Which of these 17 crystals that contain silicon has a Young's modulus of 164.37 GPa, to within 10.00 GPa? We work through them one at a time with MACE-MPA-0 in MACE.

Before starting, it helps to have the volume per atom of each candidate at hand. These values come from earlier calculations:

```json
[
  {"candidate": "HfSiGe2O8 (P-1)", "volume per atom (Å³)": 9.9},
  {"candidate": "Ga4SiGeS2 (I-4)", "volume per atom (Å³)": 22.3},
  {"candidate": "VWSi2Ge2 (P4mm)", "volume per atom (Å³)": 14.0},
  {"candidate": "Si2Ge5Sn2Pb (C2)", "volume per atom (Å³)": 26.2},
  {"candidate": "TiWMoSi6 (Fmm2)", "volume per atom (Å³)": 13.5},
  {"candidate": "Ti2NiSi6 (Immm)", "volume per atom (Å³)": 15.3},
  {"candidate": "CdCu2SiSeS3 (Cm)", "volume per atom (Å³)": 20.5},
  {"candidate": "TiSiSn2O8 (P-1)", "volume per atom (Å³)": 10.8},
  {"candidate": "Sr2Hf2SiCl5 (Immm)", "volume per atom (Å³)": 24.4},
  {"candidate": "WSi3O8 (Pmm2)", "volume per atom (Å³)": 9.2},
  {"candidate": "ZrSi2O6 (C2/c)", "volume per atom (Å³)": 13.3},
  {"candidate": "Ti2TaSi4Ge2 (C222)", "volume per atom (Å³)": 14.7},
  {"candidate": "SiSn3O8 (Immm)", "volume per atom (Å³)": 11.4},
  {"candidate": "CoPdSi4 (I4_1/amd)", "volume per atom (Å³)": 14.4},
  {"candidate": "BaZrAl4Si3Ge (Pm)", "volume per atom (Å³)": 21.2},
  {"candidate": "Si3C2O10 (C2)", "volume per atom (Å³)": 15.6},
  {"candidate": "TiTa2SiC4 (P3m1)", "volume per atom (Å³)": 13.0}
]
```

To pick candidates we lean on earlier results for crystals that contain silicon: those with a larger volume per atom mostly have a lower Young's modulus. We begin with WSi3O8 and obtain 363.31 GPa. The result is above the target. We move to a larger volume per atom and pick Si3C2O10 (15.6 Å³), which gives 60.32 GPa. Too low. The next candidate is SiSn3O8, with a smaller volume per atom of 11.4 Å³, and it gives 234.14 GPa. A linear estimate from the last two results points to a volume per atom of about 13.1 Å³. The closest remaining candidate is TiTa2SiC4, at 13.0 Å³. It gives 164.05 GPa. That is close enough to 164.37 GPa, and this crystal is the one we were after.